# Screening films with (110) faces for a target electron affinity

The aim is to find which of 9 films with (110) faces has an electron affinity of 4.3 eV, within 0.1 eV. The electron affinity is calculated with revPBE in SIESTA, one candidate at a time.

The table below gives the mean nearest-neighbour distance of each candidate, taken from earlier calculations.

| candidate | crystal structure | film | mean nearest-neighbour distance (Å) |
|---|---|---|---|
| BeTe(110) | zinc blende | 17.8 Å | 2.44 |
| TiO2(110) | C2/m | 10.7 Å | 1.84 |
| Ga2AsP(110) | – | 8 Å, P at the surface | 2.43 |
| CuInS2(110) | I-42d | 7.9 Å | 2.36 |
| CdBiS2Br(110) | C2/m | 7.8 Å | 2.63 |
| Ga2AsN(110) | – | 8 Å, N at the surface | 2.14 |
| BP(110) | zinc blende | 8.0 Å | 1.95 |
| GaAs(110) | – | 8 Å, As at the surface | 2.49 |
| Ga2SbAs(110) | – | 8 Å, Sb at the surface | 2.52 |

Among films with (110) faces, a larger mean nearest-neighbour distance has mostly gone together with a smaller electron affinity in earlier results, and the search uses this as a guide.

For GaAs(110), the first candidate, the result is 3.6 eV.

The value is below the target. The next candidate therefore has a smaller mean nearest-neighbour distance: Ga2AsN(110), at 2.14 Å, gives 4.7 eV.

A straight line through the last two results puts the target at a mean nearest-neighbour distance of about 2.27 Å. Of the candidates left, CuInS2(110) (2.36 Å) comes nearest, and it gave 4.3 eV.

This crystal is therefore the one that was looked for, and the search ends here.